We want to find the biaxial strain in the (001) plane at which BaSe (rock salt) has a density of 4.986 g/cm³, give or take 0.010 g/cm³. The runs use PET-OMAD-S in UPET. The settings available for a run are -0.75, 0, +0.75 and +1.5 %, and nothing in between.

At 0 %, the first calculation comes out at 5.086 g/cm³. We know that stretching a crystal usually lowers its density. With the current value too high, the workflow steps to +0.75 % and obtains 5.022 g/cm³. From the last two runs, a linear estimate lands at about +1.17 %. The closest setting we have is +1.5 %. There the value is 4.958 g/cm³. The closest result is 4.958 g/cm³, from +1.5 %, but it is still outside the tolerance. The target 4.986 g/cm³ lies between the results for the neighbouring settings +0.75 % and +1.5 %, and a linear estimate places it at about +1.17 %.